So, for Sr3In (Fm-3m), we're looking for the share of Sr replaced by La where the mean nearest-neighbour distance comes out at 3.5668 Å, within 0.0100 Å. Each run is a PBE calculation in Quantum ESPRESSO. Here the choice is fixed in advance: a run is possible at 0, 33.3, 66.7 and 100 % and at no other setting.

Our first run is at 0 %, and it returns 3.7511 Å. Look at where we started: an end of the range, and the value was already too high. Only one direction is left, so we go to 33.3 %, which gives 3.6764 Å.

If the change were linear, the target would be at about 82 %. Nearest to that is 66.7 %, and the run there gives 3.5697 Å. So we are within the tolerance of the target and can stop here.